Our question: at what biaxial strain in the (0001) plane does the in-plane stress of Ti (hcp) reach -1.6 GPa, within 0.3 GPa? We answer it with WC calculations in SIESTA. Keep in mind that we cannot pick any setting we like. Runs exist for -1.6, -0.8, +0.8 and +1.6 % and nothing else.

We begin with a run at +0.8 %. It returns 1.7 GPa. So far the value is too high. Since more stretching needs more tensile stress, the search moves to -0.8 %. That run gives -1.6 GPa. This is close enough to the target of -1.6 GPa. We stop here.